I ran PBE+D3(BJ) in CP2K 2026.2 to find the biaxial strain in the (0001) plane at which Sn4Se3S5 (P3m1) reaches a mean nearest-neighbour distance of 2.665 Å. The tolerance was 0.001 Å. I can only run it at 0, +0.8, +1.6 and +2.4 %.

Starting at 0 %, I got 2.648 Å.

Right now the value is too low. Since stretching a crystal usually moves its atoms apart, I moved to +1.6 %. The value there is 2.665 Å.

That is within the tolerance, so the search stops here.